We look for the thickness of a hydrogen-capped film with (11-20) faces that gives SiGe3 (R3m) an electron affinity of 3.45 eV, within 0.02 eV, using LDA calculations in VASP. Before these calculations, the structures had been relaxed with another method, r2SCAN. You may choose from 4, 6, 7.9 and 9.9 Å, and no other settings are possible.

The first run, at 9.9 Å, gives 3.69 eV.

Since the starting setting was an extreme one and its result came out too high, the search can only move in one direction. Trying 6 Å gives 3.45 eV.

Since this is within the tolerance, no further runs are needed. In total the search took two runs.